### A search among crystals with the rock-salt structure for a chosen volume per atom

Which of 15 crystals with the rock-salt structure has a volume per atom of 15.14 Å³, within 0.50 Å³? The volume per atom is calculated for one candidate at a time, with BEEF-vdW in VASP. The mean atomic mass of each candidate is already known:

```
candidate  mean atomic mass (u)
CrN                          33
VC                           31
TaC                          96
AlTe                         77
InP                          73
CdO                          64
ZnS                          49
YN                           51
PtSe                        137
PtS                         114
TiN                          31
MgO                          20
NiSi                         43
GaP                          50
ZnSe                         72
```

We can use a trend here. Earlier results for crystals with the rock-salt structure show that the volume per atom is mostly larger where the mean atomic mass is higher. This points to the next candidate. For TiN, the first candidate, the calculation gives 9.63 Å³. That is too low. So a crystal with a higher mean atomic mass comes next: ZnSe, whose mean atomic mass is 72 u. It gives 19.90 Å³. Linear estimate: mean atomic mass near 53 u. Of the remaining crystals, YN is closest (51 u). The calculation gives 14.82 Å³. Close enough. This is the crystal with a result near 15.14 Å³, and no more candidates are needed.